**Finding the pressure that gives Os (hcp) the wanted c-axis Drude plasma energy**

Goal: find the pressure that brings the c-axis Drude plasma energy of Os (hcp) to 9.42 eV within 0.01 eV, using PBE calculations in GPAW. For this check, calculations are possible at 0, 2, 4 and 6 GPa only, and I cannot add intermediate settings.

My first setting was 0 GPa, which gives 9.30 eV. I began at one end of the available settings. The value was too low, so the only settings left to try were on one side, and I continued with 4 GPa. It gave 9.39 eV.

A linear estimate from the last two points puts the target near 5.3 GPa. I ran the closest setting, 6 GPa, and got 9.43 eV. That meets the target within tolerance. I ended the search after three runs.